The task is to find the share of Sb replaced by As at which AlIn2BSb4 (Pmm2) has a lattice parameter a of 4.1276 Å, within 0.0200 Å. The calculations use PBEsol in SIESTA. Results can be obtained at 0, 12.5, 62.5, 87.5 and 100 % only.

The search starts at 0 %. The result is 4.2908 Å. The first run used a setting at one end of the range. Its value was too high. Only settings on one side remain. The next run uses 62.5 %. It gives 4.1184 Å. This is within the tolerance of the target. The search ends with two runs in total. Interpolation between the runs puts exactly 4.1276 Å at about 59.2 %.